## Searching films that contain silicon for a target band gap

Using PBE in GPAW 26.7.0, we calculate the band gap of 10 films that contain silicon one at a time until we find one that reaches 0.73 eV within 0.03 eV.

The table below gives the mean nearest-neighbour distance of every candidate, taken from earlier calculations.

```
candidate	crystal structure	film	mean nearest-neighbour distance (Å)
W3MoSi8(010)	Cmmm	7.9 Å	2.5537
TiMoSi2Ge2(100)	C2	6.3 Å	2.5591
HfTi2Si3C6(010)	Cm	9.7 Å	1.9170
SrAl2Si2(11-20)	P-3m1	4.2 Å	2.6039
Fe3Si2Ge(10-10)	–	7 Å, Ge at the surface	2.3621
SiSe2(110)	I-42d	12.1 Å	2.2593
BaScSiGe(010)	Amm2	8.5 Å	2.7532
ZnSiAsP(11-20)	R3m	7.8 Å	2.3213
TiSiC2(11-20)	P6_3mc	6.4 Å	1.8768
YSi(100)	Cmcm	6.4 Å	2.6856
```

Among films that contain silicon, a larger mean nearest-neighbour distance has mostly gone together with a smaller band gap in earlier results. We use this trend to decide which candidate to try next.

1. The first candidate is HfTi2Si3C6(010), and the calculation gives a band gap of 0.67 eV.
2. To raise the result, a candidate with a smaller mean nearest-neighbour distance is selected: TiSiC2(11-20) (1.8768 Å), giving 0.71 eV.

The result lies close enough to the target of 0.73 eV, and this crystal is therefore the one sought.